This section searches 14 crystals that contain gallium for a density of 6.592 g/cm³, within 0.100 g/cm³. Calculations are done individually with the unnamed plane-wave code, using PBE.

Candidates and their known mean atomic masses:

| candidate | structure | mean atomic mass (u) |
|---|---|---|
| AlGa5As6 | P31m | 68.8 |
| GaAs2 | P6/mmm | 73.2 |
| ScGa5S | F-43m | 60.8 |
| Zn2Ga | cubic Laves | 66.8 |
| Al2GaN3 | P31m | 27.6 |
| GaP2 | P4/mmm | 43.9 |
| GaAs | rock salt | 72.3 |
| GaSb | I-4m2 | 95.7 |
| Sc2GaBiO2 | P4mm | 66.8 |
| Ga3SbN2 | P6mm | 59.8 |
| Ga2P | I4/mmm | 56.8 |
| GaPdC2N2 | P6/mmm | 38.0 |
| Ga2B3 | R-3m | 34.4 |
| GaInN | P6mm | 66.2 |

For crystals that contain gallium, earlier results indicate that a higher mean atomic mass mostly goes with a higher density. The next candidate is chosen on this basis.

1. GaPdC2N2 is calculated first and gives 4.627 g/cm³.
2. Since the value is below the target, AlGa5As6 is chosen next for its higher mean atomic mass of 68.8 u. It yields 4.826 g/cm³.
3. The result falls short of the target. The next candidate has a higher mean atomic mass: GaSb (95.7 u), which gives 6.572 g/cm³.

This crystal is the one sought, and the search ends.